### Choice of strain along [001] under uniaxial stress for a target volume per atom in SnBi2Te4 (I-4m2)

Problem: at which strain along [001] under uniaxial stress does the volume per atom of SnBi2Te4 (I-4m2) reach 35.86 Å³, within 0.03 Å³? Calculations with MACE-MPA-0 in MACE answer this. Runs can be carried out at -1, -0.5, 0, +0.5 and +1 % and at no other setting.

First run: 0 %, result 35.70 Å³. The current result is too low. It is known that stretching a crystal usually gives it more volume. The search therefore moves to +1 %, which yields 36.00 Å³. A straight line through the last two runs reaches the target at about +0.53 %. The nearest available setting is +0.5 %, which gives 35.85 Å³. The tolerance is met, so no further run is needed.